Among 15 crystals of three elements, one with a minimum direct gap of 6.842 eV, within 0.200 eV, is sought. Each candidate gets its own PBE0@PBE calculation in GPAW. Geometries come from an earlier relaxation with r2SCAN. The mean atomic mass is already known for every candidate and is listed below.

| candidate | mean atomic mass (u) |
|---|---|
| HfSnO3 (cubic perovskite) | 69 |
| TaNbO5 (Pmn2_1) | 51 |
| K4HgP2 (R-3m) | 60 |
| K2PdCl4 (P4/mmm) | 47 |
| SnSiO4 (Cmmm) | 35 |
| Zn3CdO4 (Amm2) | 47 |
| HfGeO4 (I4_1/a) | 53 |
| Y2CdS4 (spinel) | 60 |
| ZnHgS2 (R3m) | 83 |
| ZrGe2O6 (C222) | 37 |
| Nb2SnO6 (P-3m1) | 45 |
| WTeO6 (P6/mmm) | 51 |
| SiGeO4 (Pmma) | 27 |
| Ga3As2P (I-4m2) | 65 |
| Ga4As3P (Amm2) | 67 |

In crystals of three elements, mean atomic mass is a useful guide, since earlier results mostly pair a higher mean atomic mass with a smaller minimum direct gap.

A first calculation for K4HgP2 gives 2.335 eV.

To raise the result, the next crystal has a lower mean atomic mass: SiGeO4, at 27 u. Its calculation gives 6.853 eV.

This is the crystal sought, and the search ends.